Our goal is a uniaxial stress of −2.2 GPa for Ga3InSbP3 (Pmm2), within 0.2 GPa, and the setting we can change is the strain along [100] under uniaxial stress. We find it by running optB88-vdW calculations in SIESTA. Only the following settings are open to us for calculations: -2.4, -1.2, +1.2 and +2.4 %. Any answer must come from one of these.

As a starting point we choose −1.2 %, and the calculation gives −1.2 GPa. The value so far is too high. We know that more stretching needs more tensile stress, so the next setting should lie on the side this points to. We try −2.4 %, which gives −2.3 GPa. Because this is within the tolerance, the search is finished after two runs. An interpolation between the runs places exactly −2.2 GPa at roughly −2.29 %.